Tuning the maximum zone-centre phonon frequency without LO shift of AlAs (zinc blende) through the biaxial strain in the (110) plane

We look for the biaxial strain in the (110) plane that gives AlAs (zinc blende) a maximum zone-centre phonon frequency without LO shift of 358 cm⁻¹, within 1 cm⁻¹, using r2SCAN+D3(BJ) calculations in VASP. The available runs cover -0.75, 0, +0.75 and +1.5 % and nothing in between.

The search opens at 0 %, where the result is 365 cm⁻¹.

The value is above the target. One point gives no direction, so we try +1.5 % next and get 358 cm⁻¹.

The value meets the target of 358 cm⁻¹ within the tolerance. The search is complete after two runs.